On the dependence of the volume per atom of MgZnO2 (P4/mmm) on strain along [110] under uniaxial stress

This section determines the strain along [110] under uniaxial stress at which MgZnO2 (P4/mmm) attains a volume per atom of 9.724 Å³, within 0.005 Å³, using vdW-DF-cx calculations carried out in SIESTA 5.4.2. Calculations are available at -2.4, -1.6, -0.8 and 0 % and at no other settings.

Starting at -2.4 % gives a value of 9.654 Å³. The value so far is too low. Since stretching a crystal usually gives it more volume, the next setting is -0.8 %, which gives 9.724 Å³. Here the result agrees with the target of 9.724 Å³ to within the tolerance, and the search closes after two runs.